Search over thickness of a film with (010) faces for Cd4Te2SeS (Cm). Target minimum direct gap: 1.15 eV ± 0.04 eV. Method PBEsol, program GPAW 26.7.0. We can compute at 4.4, 6.6, 8.8 and 11 Å, and at no setting in between.

First run at 4.4 Å gives 1.98 eV. Starting at an end of the range gave a value that was too high. That leaves settings on one side only. The next run uses 8.8 Å and gives 1.37 eV.

The last step helped but fell short. Going on to 11 Å gives 1.16 eV. This is within tolerance of the target, so the search ends.